It is to be found which of 11 nitrogen-doped crystals reaches a maximum gap near the Fermi level of 2.15 eV to within 0.09 eV. For this, PBEsol calculations in the unnamed plane-wave code are run on one candidate at a time.

Earlier calculations provide the change in volume per atom of every candidate, as shown below.

| candidate | crystal structure | defect | change in volume (%) |
|---|---|---|---|
| ZnO | P4_2/mnm | N-doped, +3% biaxial strain in the (001) plane, cell of 32 atoms | −0.478 |
| SiGeO4 | P2_1 | N-doped, cell of 24 atoms | 0.610 |
| ZrHfGe2O8 | I-4 | N-doped, cell of 24 atoms | 0.826 |
| LaSc2RuO6 | R3 | N-doped, cell of 40 atoms | 0.134 |
| ZrHf3O8 | Pmm2 | N-doped, cell of 24 atoms | 0.647 |
| Si3SnC4 | P3m1 | N-doped, −1.5% biaxial strain in the (0001) plane, cell of 32 atoms | −0.333 |
| MgTa2O6 | Pmn2_1 | N-doped, cell of 36 atoms | 0.637 |
| ZrTi3O8 | P2 | N-doped, cell of 24 atoms | 0.977 |
| AlInO3 | R32 | N-doped, cell of 40 atoms | 0.488 |
| Mg3Zn2O5 | R-3m | N-doped, cell of 40 atoms | 0.339 |
| SrTiO3 | P4/mmm | N-doped, +1.5% biaxial strain in the (001) plane, cell of 30 atoms | 0.582 |

The selection is guided by a trend seen in earlier results for nitrogen-doped crystals: where the change in volume per atom is larger, the maximum gap near the Fermi level is mostly larger as well. A first calculation was made for N-doped ZnO, giving 0.43 eV. Since the result was too low, N-doped Mg3Zn2O5 was chosen next for its larger change in volume per atom of 0.339 %. A value of 2.11 eV was obtained. The target of 2.15 eV is met by this crystal, so the search is ended here.